## Searching crystals of three elements for a target band gap

This search covers 10 crystals of three elements. The goal is a band gap of 1.7 eV, within 0.1 eV. Each candidate is calculated in turn with HSE06 in VASP. The input structures had been relaxed with r2SCAN+rVV10.

Below is the mean atomic mass of each candidate, known before the search.

| candidate | mean atomic mass (u) |
|---|---|
| AlGeTe3 (P-31m) | 96.5 |
| GeSb4Te7 (P-3m1) | 121.1 |
| CdSnSe2 (P-6m2) | 97.3 |
| GeSb2Te4 (I-4m2) | 118.1 |
| B4P3N (Imm2) | 18.8 |
| SiPb5O8 (P-1) | 85.1 |
| Sn2TeSe (P2_1/m) | 111.0 |
| Sn3Te2Se (P-3m1) | 115.1 |
| SnPbO2 (Pbcm) | 89.5 |
| Ga2Fe2S5 (P-3m1) | 45.7 |

The choice of candidate relies on earlier results for crystals of three elements. In those results, the band gap is mostly smaller where the mean atomic mass is higher.

The first candidate is SiPb5O8. Its band gap comes out as 3.3 eV. This lies above the target. Next is GeSb4Te7, whose mean atomic mass is higher, at 121.1 u. Its result is 0.5 eV. By a straight line through the last two results, the target lies near a mean atomic mass of 105.7 u. The next candidate is Sn2TeSe, with 111.0 u. It gives 0.9 eV. The last two results, joined by a straight line, suggest a mean atomic mass of about 90.8 u. SnPbO2 is nearest among those left, at 89.5 u. It gives 2.1 eV. A straight line through the last two results puts the target at a mean atomic mass of about 96.7 u. Of the crystals left, AlGeTe3 comes nearest, with 96.5 u. It gives 1.7 eV. This matches the target of 1.7 eV within the tolerance. The search ends with this crystal.